We seek the shear strain between [001] and [110] at which CdTe (zinc blende) attains a band gap of 0.521 eV, within 0.007 eV, using PBEsol calculations in Elk. Before these calculations, the structures were relaxed using HSE06. Calculations are, however, available only at 0, +1.5, +3 and +4.5 %, so the answer must be drawn from these settings alone.

A first calculation at 0 % produces 0.544 eV.

+1.5 % is taken next, because the first run, made at the outermost setting, returned a value that was too high and so left only one direction open. The value at +1.5 % is 0.508 eV. Between the neighbouring settings 0 % and +1.5 % the result passes through the target of 0.521 eV, but neither setting brings it within the tolerance. The nearest result is that of +1.5 %, namely 0.508 eV. Interpolating linearly, the target would be reached at approximately +1.0 %.